The target is a density of 5.62 g/cm³ for VReMo2S8 (Pmm2), with a tolerance of 0.02 g/cm³. The setting varied is the biaxial strain in the (010) plane. Each run uses r2SCAN+D3(BJ) in GPAW 26.7.0. Calculations are available only at -2.4, -1.2, 0, +1.2 and +2.4 %.

The first run is at +1.2 %. It gives 5.37 g/cm³.
A result that is too low calls for a change of setting. The change is chosen because stretching a crystal usually lowers its density. 0 % is taken next. It yields 5.49 g/cm³.
A linear estimate gives about -1.3 %. The run is made at -1.2 %, as close as the settings allow. The result is 5.61 g/cm³.
The target of 5.62 g/cm³ is reached within the tolerance. The search ends after three runs.